For ZrTi2VSi4 (Pmm2), I need the pressure that brings the lattice parameter a to 3.51 Å, within 0.01 Å. The runs use PBEsol in the unnamed code. I have no settings other than 0, 4, 8 and 16 GPa to work with.

I start at 0 GPa. It gives 3.58 Å. So far the result is too high. I know that pressure usually shortens the lattice parameters. That points to 8 GPa, and there I got 3.55 Å. The last two points, joined by a straight line, put the target near 18.7 GPa. Closest available: 16 GPa. It gives 3.51 Å. That meets the target of 3.51 Å, and I end the search.